# Finding the biaxial strain in the (0001) plane that gives SiGe3 (P3m1) its target volume per atom

This memo tracks a search: for SiGe3 (P3m1), what biaxial strain in the (0001) plane brings the volume per atom to 22.3 Å³ within 0.1 Å³? Each run uses r2SCAN in VASP. Keep in mind that the calculations can only be done at -1.5, -0.75, 0, +0.75 and +1.5 %.

We start at 0 % and get 22.0 Å³. So far the result is too low. We know that stretching a crystal usually gives it more volume, so that points to +0.75 % as the next setting. It gives 22.3 Å³. Good enough: it is inside the tolerance band around 22.3 Å³, so no further runs are needed.